At which strain along [010] under uniaxial stress does the mean nearest-neighbour distance of Zr3TiSi4 (Pm) reach 2.546 Å, within 0.001 Å? Calculations with r2SCAN in VASP answer this. Only the values -3, -2, -1 and 0 % can be sampled in the calculations.

The starting point is 0 %. It gives 2.571 Å. The value so far is too high. We know that stretching a crystal usually moves its atoms apart. The next run therefore used −1 %. It gave 2.562 Å.

A linear estimate from the last two runs puts the target near −2.8 %. The closest setting is −3 %. It gives 2.546 Å. The result is within the tolerance, so the search stops. In total we made three runs.